The task is to find the pressure at which the density of Ti2Ni (Fd-3m) reaches 5.907 g/cm³, within 0.010 g/cm³. Each run is a PET-MAD-S 1.6 calculation in UPET 0.3.1. Runs are available only at the following settings: 0, 1.5, 3, 4.5 and 6 GPa.

The initial run is made at 0 GPa and gives 5.771 g/cm³. The result is too low, and because pressure raises the density, the search moves to 1.5 GPa. This run gives 5.839 g/cm³. The last two runs define a straight line that meets the target at about 3.0 GPa. The nearest possible setting, 3 GPa, yields 5.905 g/cm³. The result matches the target 5.907 g/cm³ within the tolerance, so no further runs are needed.